The question addressed here is at which pressure the lattice parameter c of Ga2O3 (C2/m) equals 5.8566 Å to within 0.0030 Å. Calculations with PET-OMat-S in UPET are used to answer it. The available runs are restricted to the settings 0, 1.5, 3 and 6 GPa.

The initial run is made at 6 GPa and gives 5.8251 Å.

The last value was too low. Because pressure usually shortens the lattice parameters, the search continued at 3 GPa, where the value is 5.8492 Å.

Drawing a straight line through the two most recent results gives about 2.1 GPa for the target. The run at 1.5 GPa, the nearest available setting, gives 5.8636 Å.

The results for 1.5 GPa and 3 GPa enclose the target of 5.8566 Å, but both miss it by more than the tolerance, and no other setting lies between them. The best available result is 5.8636 Å, for 1.5 GPa. A linear estimate puts the target at about 2.2 GPa.

The following table summarises every run in the order in which it was carried out.

| pressure (GPa) | c (Å) |
|---|---|
| 6 | 5.8251 |
| 3 | 5.8492 |
| 1.5 | 5.8636 |